### Locating a crystal with a given Debye temperature among crystals that contain oxygen

We search 12 crystals that contain oxygen for a Debye temperature of 370.2 K, with a tolerance of 9.0 K, calculating one candidate at a time with SevenNet-l3i5 in SevenNet.

The following table gives the volume per atom for each candidate, as found in earlier calculations.

| candidate | volume per atom (Å³) |
|---|---|
| PbGeO3 (R3c) | 11.83 |
| CsAlSiO4 (Pnc2) | 17.13 |
| VWO5 (Cc) | 11.74 |
| SnSiO4 (F-43m) | 22.76 |
| AlGaCu2O4 (P2/c) | 10.76 |
| MgCd2Cu2HgO6 (Cm) | 14.46 |
| Li2TaNbO6 (Pmm2) | 12.94 |
| Sc2ZnO4 (spinel) | 12.19 |
| Mg2TiGeO6 (C2/m) | 9.74 |
| Y2TiAlO6 (P4/mmm) | 11.01 |
| Ca2Nb2O7 (Cmc2_1) | 13.57 |
| BaSrZrTiO6 (F-43m) | 13.84 |

For crystals that contain oxygen, previous calculations suggest that as the volume per atom rises, the Debye temperature tends to fall. We choose the next candidate on that basis. The search begins with SnSiO4, for which the result is 340.6 K. Since the value is too low, we try CsAlSiO4, whose volume per atom is smaller at 17.13 Å³. The result is 376.3 K. That is within the tolerance, so the search ends here after two runs.